The strain along [0001] under uniaxial stress is varied until the density of InAuTeSe (R3m) equals 6.496 g/cm³ to within 0.006 g/cm³. Each run is a calculation with MACE-MPA-0 in MACE. Calculations are available only at the following settings: 0, +0.8, +1.6 and +2.4 %.

An initial calculation at +2.4 % yields 6.411 g/cm³. At this stage the result is too low. It is known that stretching a crystal usually lowers its density. The search therefore moves to +0.8 %, where the calculated value is 6.492 g/cm³. The run at +0.8 % gives 6.492 g/cm³, which satisfies the target of 6.496 g/cm³. The search is complete after two runs.